**Crystals of space group P3m1 with a chosen elastic constant C13**

We search 16 crystals of space group P3m1 for an elastic constant C13 of 246.49 GPa, within 8.00 GPa. The calculations use PET-OMAD-S in UPET. One candidate is done at a time.

Each candidate has a known mean nearest-neighbour distance from earlier work. The values are these:

```
candidate     mean nearest-neighbour distance (Å)
MgHg3Te2S2                                   2.61
Y3Ga2InN6                                    2.09
Al2AsN                                       2.05
Y3Al2InN6                                    2.07
Al3SbP2                                      2.41
ZnCd3Hg2Se5S                                 2.57
Ca2SbCl                                      2.86
Mg3Zn3TeS5                                   2.38
Tl2Pt4P3I3                                   2.54
TaWC                                         2.14
Ti5NbAl2C4                                   2.23
Al2CuGeC                                     2.17
VWCO                                         1.92
Si2Ge4SnPb                                   2.48
V3Al2WC2                                     2.19
ZrTa4WC6                                     2.21
```

The choice rests on earlier results for crystals of space group P3m1. In these, the elastic constant C13 mostly falls as the mean nearest-neighbour distance rises.

Tl2Pt4P3I3 is calculated first. It gives 28.45 GPa.

The value falls short. The choice moves to a smaller mean nearest-neighbour distance: VWCO, at 1.92 Å. It gives 246.74 GPa.

This crystal matches the target 246.49 GPa. The search stops after two runs.